At which biaxial strain in the (0001) plane does the strain normal to the plane of SiPbN2 (P3m1) come to 0.032 %, within 0.005 %? This question is addressed by PBE+D3(BJ) calculations performed with Quantum ESPRESSO. The settings considered here are limited to -1, -0.5, +0.5 and +1 %.

The search begins at -1 %, where the value is 0.045 %.

The present value is too high. Because a crystal that is stretched in a plane usually gets thinner across it, the appropriate next setting is +0.5 %, and this yields -0.087 %.

Since the target falls between the values obtained at -1 % and +0.5 %, an intermediate setting, -0.5 %, is chosen next. It gives 0.032 %.

Agreement with 0.032 % is thus achieved within the tolerance, concluding the search after three runs.